Among 13 crystals that contain manganese, we look for one with a maximum atomic spin moment of 4.11 μB, within 0.08 μB, calculating each candidate separately with PBE in Quantum ESPRESSO.

Below, the volume per atom of each candidate is given as found in earlier calculations.

<table>
<tr><th>candidate</th><th>volume per atom (Å³)</th></tr>
<tr><td>Ca4MnS5 (P-6m2)</td><td>26.9</td></tr>
<tr><td>LiMn2S4 (spinel)</td><td>17.1</td></tr>
<tr><td>Mn2N (Pbcn)</td><td>9.8</td></tr>
<tr><td>Mn3Fe2Ni5 (P4/mmm)</td><td>12.1</td></tr>
<tr><td>MnFePdPt (P4mm)</td><td>14.7</td></tr>
<tr><td>MnAlAu2 (Heusler)</td><td>16.3</td></tr>
<tr><td>MnGaNiAg (P4mm)</td><td>14.2</td></tr>
<tr><td>MgMnTe2 (Pmn2_1)</td><td>33.3</td></tr>
<tr><td>Mn3Zn2Al (P4/mmm)</td><td>13.4</td></tr>
<tr><td>Mn3CrO8 (C2/m)</td><td>9.4</td></tr>
<tr><td>MnCd2NiS4 (P3m1)</td><td>22.5</td></tr>
<tr><td>MnSn2 (I4/mcm)</td><td>20.2</td></tr>
<tr><td>MnMoN (I-4m2)</td><td>11.1</td></tr>
</table>

The choice here is guided by earlier results for crystals that contain manganese: a larger volume per atom mostly comes with a larger maximum atomic spin moment.

Calculating Mn3CrO8 first gives a maximum atomic spin moment of 2.26 μB. Since the value is too low, we turn to Ca4MnS5, with a larger volume per atom of 26.9 Å³. The result is 4.37 μB. A linear estimate from the last two results places the target near a volume per atom of 24.7 Å³. The closest remaining candidate is MnCd2NiS4 (22.5 Å³), which yields 4.07 μB. This crystal is the one that was looked for, and the search ends here.